Search among crystals of three elements for a target Debye temperature

The aim is to find, among 10 crystals of three elements, one with a Debye temperature of 334 K within 20 K. Candidates are calculated one at a time with SCAN in VASP. For each candidate, previous calculations provide the volume per atom, as shown below.

```
candidate                   volume per atom (Å³)
SrZrO3 (cubic perovskite)                  14.24
Al4As3P (P-43m)                            22.19
CsCaCl3 (cubic perovskite)                 31.24
BaTiS3 (R3m)                               22.71
Al3SbAs2 (P3m1)                            24.91
CsPbCl3 (cubic perovskite)                 35.77
Y3PbC (Pm-3m)                              23.53
CsHgCl3 (cubic perovskite)                 29.96
GaB3P4 (P-43m)                             13.56
CsCuCl3 (cubic perovskite)                 23.77
```

Earlier results for crystals of three elements show that those with a larger volume per atom mostly have a lower Debye temperature. This guides the choice of candidates. The calculation for CsPbCl3, the first candidate, gives a Debye temperature of 166 K. This is too low, so a crystal with a smaller volume per atom is taken next: CsHgCl3, whose volume per atom is 29.96 Å³. It gives 171 K. As the value is below the target, CsCuCl3 is tried next, having a smaller volume per atom (23.77 Å³). It yields 273 K. A linear estimate places the target at a volume per atom of about 20.07 Å³. Among the remaining candidates, Al4As3P is nearest with 22.19 Å³, and its result is 432 K. From a straight line through the last two points, a volume per atom of about 23.16 Å³ is expected to meet the target. Y3PbC comes closest at 23.53 Å³ and gives 348 K. This matches the target of 334 K within the tolerance, so the search is complete.